## Young's modulus among crystals that contain aluminium

Question: which of 16 crystals that contain aluminium has a Young's modulus of 102.68 GPa, within 6.00 GPa? The Young's modulus is calculated with rVV10 in the unnamed plane-wave code, one candidate at a time.

From earlier calculations, the volume per atom is known for every candidate. It is listed below.

| candidate | volume per atom (Å³) |
|---|---|
| AlGa2B2N5 (Imm2) | 9.110 |
| AlN (P-6m2) | 12.867 |
| Zn2Al2Se5 (P-3m1) | 23.346 |
| AlB5N6 (P-62m) | 9.845 |
| AlSnTe3 (P-31m) | 33.288 |
| AlBP2 (P-4m2) | 16.203 |
| ZnAlGaSiAs4 (I-4) | 23.245 |
| Al4Si4TeS3 (Pm) | 23.605 |
| GaAlP2 (P-4m2) | 21.043 |
| ZnAl2SiAs4 (I-42m) | 23.175 |
| Al2Si2TeS (P2/m) | 24.924 |
| AlGeTe3 (P-31m) | 30.806 |
| Al2Cd2Se5 (P-3m1) | 25.454 |
| SrAlSiH (P3m1) | 19.324 |
| Al4TeSeS2 (P3m1) | 25.390 |
| Al2Se5 (C2/m) | 25.696 |

Earlier data on crystals that contain aluminium help here. Those with a larger volume per atom tend to have a lower Young's modulus. So the volume per atom points to the next candidate. Start with AlBP2. Result: 185.71 GPa. Too high. Next comes a crystal with a larger volume per atom, ZnAl2SiAs4 (23.175 Å³). Result: 99.73 GPa. This is the crystal that was sought.